Which of 8 crystals that contain aluminium comes to an elastic constant C44 of 80.39 GPa, within 3.00 GPa, was determined through successive LDA calculations in ABINIT 10.8.3, one candidate per run. The volume per atom of each candidate is known from earlier calculations and is listed in the following table.

| candidate | structure | volume per atom (Å³) |
|---|---|---|
| ScAl2N3 | I-4m2 | 11.3 |
| Al2InAsP2 | I-4m2 | 22.2 |
| Al2BAsP2 | I-4m2 | 17.5 |
| ScAlN2 | R-3m | 9.5 |
| Al2SbAs | P-4m2 | 25.2 |
| Al3As2P | I-4m2 | 21.5 |
| InAlN2 | R-3m | 10.1 |
| Al2GaAsP2 | I-4m2 | 20.6 |

In earlier results for crystals that contain aluminium, the elastic constant C44 mostly falls as the volume per atom rises, and this relation guided which candidate came next. For Al2InAsP2, the first crystal calculated, the elastic constant C44 is 53.14 GPa. This is too low, so a crystal with a smaller volume per atom is taken next: Al2BAsP2, with a volume per atom of 17.5 Å³. It gives 63.96 GPa. According to a linear estimate, the target corresponds to a volume per atom of about 10.4 Å³. The candidate closest to this among those left is InAlN2 (10.1 Å³), with a result of 128.52 GPa. The value being too high, the search turns to ScAl2N3, which has a larger volume per atom (11.3 Å³). Its calculated value is 79.65 GPa. This crystal is therefore the one that was sought, and the search ended there.